The question is at which share of Sn replaced by Ti the lattice parameter a of GeSn3O8 (C2/m) reaches 9.307 Å, to within 0.010 Å. Calculations with MACE 0.3.16 at the MACE-MPA-0 level are used to answer it. Calculations are, however, available only at 0, 33.3, 66.7 and 100 %, so the answer must be drawn from these settings alone.

A first calculation at 100 % produces 9.194 Å. At the extreme setting tried first, the value came out too low. This leaves only the settings on one side of it, and of these 33.3 % is the next to be tried, yielding 9.305 Å. With 9.305 Å at 33.3 %, the target of 9.307 Å is met, after two runs.